**Dependence of the volume per atom of Zn2TeS (P3m1) on biaxial strain in the (0001) plane**

At which biaxial strain in the (0001) plane does the volume per atom of Zn2TeS (P3m1) come to 25.1 Å³, within 0.1 Å³? This is determined from Stillinger-Weber calculations carried out in LAMMPS. Within the present scheme, calculations are possible exclusively at 0, +1, +2 and +3 %.

Starting at 0 %, the calculation returns 24.3 Å³. The current value is too low. It is known that stretching a crystal usually gives it more volume. The search therefore moves to +2 %, which yields 24.8 Å³. A linear estimate from the last two runs gives about +3.2 %. Since +3 % is the nearest available setting, it is used next, yielding 25.1 Å³. This value meets the target of 25.1 Å³ within the tolerance, and no further run is needed.